This search goes through 11 crystals of space group P-6 one at a time, calculating the net spin moment per atom with PBE+U in VASP, until one reaches 2.33 μB within 0.09 μB.

The volume per atom of each candidate is already known from earlier calculations:

```
candidate	volume per atom (Å³)
BaCa2Co6O12	11.1
Gd5Ni9As4P3	16.0
Gd2Ni12As7	13.9
BaCr6Cd2O12	11.3
Eu2Ni12P7	12.8
Eu7Cl2F12	16.9
BaCa2Fe6O12	11.5
Gd5Zn3Au9Si4	19.6
Sr2CaCr6O12	11.4
Gd7In6Ni5Ge3	21.5
GdZrCo12P7	11.8
```

The choice is guided by earlier results for crystals of space group P-6: in these, a larger volume per atom usually comes with a larger net spin moment per atom.

For BaCa2Co6O12, the first candidate, the net spin moment per atom is 0.00 μB. Since the value falls short, we chose Gd5Zn3Au9Si4, with a larger volume per atom of 19.6 Å³, and obtained 1.71 μB. The result is below the target, so we moved to Gd7In6Ni5Ge3, whose volume per atom is larger at 21.5 Å³. It gives 2.40 μB. That identifies the crystal sought, and no further candidates are needed.